### Tuning the band gap of Sc4AlGaN6 (C2/m) by biaxial strain in the (001) plane

The aim is to find the biaxial strain in the (001) plane at which the band gap of Sc4AlGaN6 (C2/m) reaches 0.59 eV, within 0.01 eV. This is determined with PBEsol calculations in CP2K. Runs are available at 0, +0.8, +1.6 and +2.4 % and at no intermediate or further settings.

Starting at 0 %, the calculated value is 0.61 eV. With the first run at the edge of the range giving too high a value, the search could only move in one direction. +1.6 % was therefore used next and gave 0.56 eV. A straight line through the last two runs reaches the target at about +0.64 %. The nearest available setting is +0.8 %, which gives 0.59 eV. This is sufficiently close to the target of 0.59 eV, so the search ends after three runs.